The target is a band gap of 1.9 eV for AlIn3O6 (R3), within 0.1 eV. We calculate with LDA in Quantum ESPRESSO 7.5 to locate the share of In replaced by Ga that gives it. Runs are available at 0, 33.3, 66.7 and 100 % and at no other setting.

At 66.7 %, the first calculation yields 2.9 eV. Since the value exceeds the target and one run gives no direction, we add a run at 0 %. It returns 2.0 eV. That meets the target of 1.9 eV within the tolerance, and the search stops after two runs.